# Finding the biaxial strain in the (110) plane that gives Ti2CO2 (I-4m2) a chosen strain normal to the plane

Using PBE+D3(BJ) in VASP, we look for the biaxial strain in the (110) plane at which Ti2CO2 (I-4m2) reaches a strain normal to the plane of 1.01 %, allowing a deviation of 0.20 %. It is worth keeping in mind that the runs are limited to a fixed set of settings, namely -2.4, -1.2, +1.2 and +2.4 %.

We start at +1.2 % and obtain −1.01 %. Our current result is too low. We know from physics that a crystal that is stretched in a plane usually gets thinner across it. This points to −2.4 % as the next setting, and the calculation gives 1.94 %. A linear estimate based on the last two runs places the target at roughly −1.3 %. At −1.2 %, the closest setting we can use, the result is 0.98 %. Since this lies within the tolerance, no further runs are needed. In total the search took three runs.